Screening crystals of three elements for a target value of maximum zone-centre phonon frequency without LO shift

The task is to find one of 9 crystals of three elements whose maximum zone-centre phonon frequency without LO shift is 421.61 cm⁻¹, within 9.00 cm⁻¹. The maximum zone-centre phonon frequency without LO shift is obtained from calculations with PBE+D3(BJ) in CP2K 2026.2, made for a single candidate at a time. The table below gives the mean nearest-neighbour distance of every candidate, taken from earlier calculations.

| candidate | structure | mean nearest-neighbour distance (Å) |
|---|---|---|
| In2TlP3 | P3m1 | 2.569 |
| In2PN | P-4m2 | 2.314 |
| In5As4P | I-4 | 2.612 |
| Al4As3P | I-42m | 2.405 |
| In4SeS3 | Pm | 2.564 |
| Cd2TeSe | P3m1 | 2.702 |
| LaAlS3 | I-4m2 | 2.512 |
| In2SbAs | P-4m2 | 2.718 |
| GaInSe2 | R3m | 2.578 |

Earlier results for crystals of three elements show that those with a larger mean nearest-neighbour distance mostly have a lower maximum zone-centre phonon frequency without LO shift. This guides the choice among the candidates.

The first candidate is In2TlP3, whose maximum zone-centre phonon frequency without LO shift comes out as 323.57 cm⁻¹. Since the result falls short of the target, we turn to a smaller mean nearest-neighbour distance and take Al4As3P, with 2.405 Å, which gives 412.61 cm⁻¹. With this value inside the tolerance, the crystal in question has been found.